A screen of crystals that contain yttrium by basal-plane Drude plasma energy

We looked among 8 crystals that contain yttrium for one whose basal-plane Drude plasma energy came to 3.8 eV, within 0.1 eV, calculating one candidate after another with r2SCAN in the unnamed plane-wave code.

Below are the candidates together with their volume per atom, as found in earlier calculations.

```
candidate,volume per atom (Å³)
YNi2P2 (I4/mmm),13.924
Lu2Y2O (P4/mmm),23.435
Y2Si (R-3m),30.189
Y3Zn2Cu (P4/mmm),22.008
Y3Zn2Ag (P4/mmm),23.003
YIr2Si2 (I4/mmm),16.395
Y3Zn2Au (P4/mmm),22.742
Y3Mg2Al (P-3m1),26.000
```

Previous calculations on crystals that contain yttrium had shown a tendency for the basal-plane Drude plasma energy to be lower when the volume per atom was larger. That tendency guided which candidate came next. YNi2P2 was calculated first. Its basal-plane Drude plasma energy came to 4.0 eV. That was too high, so the next candidate had a larger volume per atom: YIr2Si2, with 16.395 Å³. It gave 3.8 eV. That was close enough to 3.8 eV, so this crystal was the one the search had been looking for. It took two runs.